## Determination of the biaxial strain in its plane that sets the electron affinity of BiSb3Se6 (single layer)

At which biaxial strain in its plane does the electron affinity of BiSb3Se6 (single layer) come to 4.738 eV, to within 0.020 eV? Calculations with revPBE in GPAW 26.7.0 are used to find out. The calculations were performed on structures previously relaxed with PBEsol. Settings other than 0, +0.75, +1.5 and +2.25 % cannot be run.

Run 1 at +1.5 % gives 4.952 eV.

This is above the target. Since one run does not show which direction to take, a second run is made at +2.25 %. It gives 5.044 eV.

A straight line through the last two runs reaches the target at about -0.24 %. The nearest available setting is 0 %, which gives 4.737 eV.

The result is within the tolerance, so no further runs are needed. Total: three runs.